**Finding a wanted formation energy among crystals that contain silver**

Using PBEsol in VASP 6.6.1, the formation energy is calculated for candidates from a set of 10 crystals that contain silver, one after another, until one reaches -0.682 eV/atom within 0.060 eV/atom.

For each candidate, the mean nearest-neighbour distance has already been calculated. These values are given in the table that follows.

| candidate | structure | mean nearest-neighbour distance (Å) |
|---|---|---|
| InAg | Fd-3m | 2.98 |
| Cu2AgSn | Heusler | 2.71 |
| AgRh2Ru | P3m1 | 2.63 |
| Ag2Pt2WMo3 | Pmm2 | 2.71 |
| CsRbInAgCl6 | F-43m | 2.76 |
| InCd2AgS4 | Pmn2_1 | 2.49 |
| Tl2Ag2SnS4 | Ibam | 2.61 |
| MgZnAg6 | P4/mmm | 2.83 |
| LiNb2AgO6 | R3 | 1.96 |
| SmAgO3 | cubic perovskite | 2.16 |

Among crystals that contain silver, a larger mean nearest-neighbour distance has mostly gone with a higher formation energy in earlier results, and the search makes use of this.

The search begins with InAg, and the calculation gives 0.093 eV/atom.

The value exceeds the target. The next choice is Cu2AgSn, which has a smaller mean nearest-neighbour distance of 2.71 Å, and the calculation gives 0.034 eV/atom.

Since the result is above the target, a crystal with a smaller mean nearest-neighbour distance is chosen next. This is InCd2AgS4, whose mean nearest-neighbour distance is 2.49 Å, and its result is -0.525 eV/atom.

This is too high, so the next candidate should have a smaller mean nearest-neighbour distance: SmAgO3, with 2.16 Å. It gives -1.365 eV/atom.

The search ended without a match. Judging from the results so far and the rule that guided the search, the sought crystal should have a mean nearest-neighbour distance between 2.16 Å and 2.49 Å, but none of the untried candidates falls in that range. The closest result, -0.525 eV/atom, belonged to InCd2AgS4.